We search 9 crystals that contain phosphorus for a density of 3.00 g/cm³, allowing 0.10 g/cm³. The candidates are calculated one after another with rSCAN, using GPAW 26.7.0. We already know the mean atomic mass of each candidate. The values are these:

```
candidate     structure  mean atomic mass (u)
LiBeP            P4/nmm                 15.64
Al2Ga2AsP3           Pm                 45.16
Ta2AsP             Imm2                116.95
BP          zinc blende                 20.89
GaAlP2            P-4m2                 39.66
Al4As3P            Amm2                 45.46
In3P2N             P3m1                 70.07
Al2GaAs2P          P3m1                 50.75
In4As3P            Amm2                 89.38
```

In crystals that contain phosphorus, as earlier results show, the density is mostly higher where the mean atomic mass is higher. This points to which candidate to take.

For the first candidate, In3P2N, the calculation gives 5.27 g/cm³. The value exceeds the target, which points to a crystal with a lower mean atomic mass. Al2Ga2AsP3 has 45.16 u, and its calculation gives 3.56 g/cm³. A linear estimate based on the last two results points to a mean atomic mass of about 37.00 u. We take GaAlP2, whose mean atomic mass of 39.66 u is closest among those left, and get 3.21 g/cm³. This is too high, so the next candidate should have a lower mean atomic mass: BP, with 20.89 u. It gives 2.98 g/cm³. Its value matches the target of 3.00 g/cm³ within the tolerance, and the search stops after four runs.